Adjustment of the volume per atom of RbK2BiCl6 (Fm-3m) by variation of pressure

For RbK2BiCl6 (Fm-3m), the pressure was sought at which the volume per atom equals 32.54 Å³ to within 0.30 Å³, using VASP with PBEsol. The runs are restricted to the settings 0, 1.5, 3 and 4.5 GPa.

The search was started at 0 GPa, where a value of 37.17 Å³ was obtained. As the result is too high and pressure lowers the volume per atom, the search was moved accordingly. With 3 GPa, 32.66 Å³ was obtained. The target of 32.54 Å³ is thereby met within the tolerance, and the search was stopped.